Screening crystals that contain oxygen for a chosen value of the maximum zone-centre phonon frequency without LO shift

The question here is which of 11 crystals that contain oxygen has a maximum zone-centre phonon frequency without LO shift of 442.1 cm⁻¹, within 20.0 cm⁻¹. The maximum zone-centre phonon frequency without LO shift is calculated for one candidate at a time with PBEsol in the unnamed code.

From earlier calculations, the mean nearest-neighbour distance is available for every candidate. These values appear in the table that follows.

| candidate | mean nearest-neighbour distance (Å) |
|---|---|
| Sc2ReO5 (P4/n) | 1.9771 |
| Sr2VReO6 (Fm-3m) | 2.0864 |
| Ba2SrRuO6 (R-3) | 2.1147 |
| K2Na2I2O (I4/mmm) | 2.5835 |
| CaZnSi2O6 (C2/c) | 1.7348 |
| CsRbO2 (Imm2) | 2.1672 |
| SnSeO (P2_13) | 2.3286 |
| Ta2NbSbO10 (Pmm2) | 1.9280 |
| Ba2ZrHfO6 (Fm-3m) | 2.2534 |
| La2TiPbO6 (R-3) | 2.0987 |
| SiGe2PbO8 (Cmm2) | 1.8606 |

For crystals that contain oxygen, earlier results indicate that a larger mean nearest-neighbour distance usually comes with a lower maximum zone-centre phonon frequency without LO shift. The search uses this as a guide.

Starting with Sc2ReO5, the calculation gives 806.5 cm⁻¹. To bring the value down, the next candidate is SnSeO, whose mean nearest-neighbour distance is larger at 2.3286 Å. The result is 452.6 cm⁻¹. With this result inside the tolerance, the search among crystals ends after two runs.